Search over biaxial strain in the (001) plane for a wanted density of Sc3InN4 (C2/c)

It was to be found at which biaxial strain in the (001) plane the density of Sc3InN4 (C2/c) comes to 5.61 g/cm³, within 0.02 g/cm³. For this, calculations were run with PBEsol in VASP. No runs can be made at settings other than -1.5, 0, +1.5 and +3 %.

A value of 5.50 g/cm³ was obtained from the first run, at 0 %.

It is known that stretching a crystal usually lowers its density. With the current value too low, the search was therefore moved to -1.5 %, where 5.62 g/cm³ was found.

The target of 5.61 g/cm³ is met within the tolerance, so no further runs were needed.